The biaxial strain in the (001) plane is varied until the band gap of NbVO5 (Cm) comes to 1.70 eV, within 0.01 eV. The runs use PBEsol in VASP 6.6.1. Only -1.5, 0, +1.5 and +3 % are possible as settings for the runs.

The first run, at 0 %, gives 1.60 eV. The value lies below the target. Since the direction is not yet known, a second run follows at +1.5 %. It gives 1.56 eV. The value moved in the wrong direction. A run on the opposite side, at −1.5 %, gives 1.70 eV. This result is close enough to the target, so no further run is needed.